## A wanted density for AlP (zinc blende) by adjusting the biaxial strain in the (110) plane

At which biaxial strain in the (110) plane does the density of AlP (zinc blende) reach 2.27 g/cm³, within 0.01 g/cm³? Runs with GFN1-xTB in tblite answer this. Only the settings -1.2, 0, +1.2 and +2.4 % are available for calculation, and no values in between can be run.

Starting at 0 %, the result is 2.24 g/cm³. It is known that stretching a crystal usually lowers its density. Because the current value is too low, the next run used −1.2 % and obtained 2.27 g/cm³. This is within the tolerance. The search is complete after two runs.